### Screening crystals that contain titanium for a target formation energy

The workflow calculates the formation energy of 13 crystals that contain titanium, one at a time. It stops when a result lies within 0.10 eV/atom of -2.38 eV/atom. The calculations use revPBE in SIESTA. Earlier calculations give the mean nearest-neighbour distance for every candidate. They are listed below.

```
candidate	structure	mean nearest-neighbour distance (Å)
ZrTi2Pb3O9	Cmmm	2.130
Ti2SnPb3O9	Cmmm	2.134
Zr3Ti4MoSi8	Pmm2	2.626
Hf3TiO8	P-43m	2.018
Li2TiWO6	P4/m	2.010
CaMgTi4O8	Amm2	2.062
HfTiSi2Ge2	F222	2.671
Ti2N	rutile	2.091
Sr2TiTaO6	Fm-3m	2.182
TiMoN2	P-3m1	2.157
Ti3NbN4	P4/mmm	2.127
Zr3HfTi4Si8	Pmm2	2.671
TiAlCoPt	Pmmm	2.647
```

Among crystals that contain titanium, a larger mean nearest-neighbour distance mostly goes with a higher formation energy. The search uses this to choose the next candidate.

The first calculation is for Ti2N. The formation energy is -1.36 eV/atom. The value is too high. Li2TiWO6 is calculated next, because its mean nearest-neighbour distance of 2.010 Å is smaller. The result is -2.39 eV/atom. The target of -2.38 eV/atom is met by this crystal. The search stops after two runs.